The goal is a mean nearest-neighbour distance of 2.552 Å for InP (zinc blende), within 0.003 Å, by adjusting the share of P replaced by As. The runs below were done with PBEsol in the unnamed code. Only the following settings can be run: 0, 25, 50, 75 and 100 %.

At 100 % the result is 2.636 Å. The first run used a setting at one end of the range, and its value came out too high. That leaves only the settings on one side, so the next run uses 75 %. It gives 2.591 Å. A linear estimate based on the last two runs suggests 53 %. The closest setting is 50 %, and the calculation there gives 2.576 Å. The linear estimate from the last two runs is about 10 %. The nearest setting I can use is 0 %, and it gives 2.545 Å. The target lies between the results at 0 % and 50 %, so the next run is at 25 %, between the two. It gives 2.561 Å. The neighbouring settings 0 % and 25 % give results on either side of 2.552 Å, but both miss the tolerance, and there is nothing in between to try. The better of the two is 0 %, with 2.545 Å. Linear interpolation between them suggests the target would be reached at about 11 %.